# An effective electron mass target and a screen of crystals of space group P3m1

Among 14 crystals of space group P3m1, which one reaches an effective electron mass of 0.09 mₑ, within 0.01 mₑ? Candidates are calculated one by one with PBEsol in Quantum ESPRESSO 7.5. The crystal structures had been relaxed with PBE before these calculations.

Here is the minimum direct gap for each candidate, taken from earlier calculations:

\begin{tabular}{lr}
\hline
candidate & minimum direct gap (eV) \\
\hline
YGaBN3 & 1.310 \\
Sc2GaInN4 & 1.304 \\
YAl2InN4 & 1.350 \\
Sc2AlInN4 & 1.615 \\
Mg3Cd3Se5S & 0.990 \\
Zn5CdSe3S3 & 1.007 \\
ZnPbTeSe & 1.362 \\
Be3Cd3Se5S & 0.830 \\
YGa2N3 & 1.278 \\
MgZnCdTe3 & 0.811 \\
B2PN & 0.885 \\
Ga3As2P & 0.452 \\
MgZnSeS & 1.534 \\
MgZnCdSe3 & 0.832 \\
\hline
\end{tabular}

For crystals of space group P3m1, earlier results suggest that a larger minimum direct gap usually comes with a larger effective electron mass, so the choice follows that trend. A first run on B2PN yields 0.41 mₑ. Since the result is above the target, I picked Ga3As2P, with a smaller minimum direct gap of 0.452 eV, and got 0.03 mₑ. Since the result is below the target, I picked MgZnCdTe3, with a larger minimum direct gap of 0.811 eV, and got 0.09 mₑ. Close enough: this is the crystal that was wanted.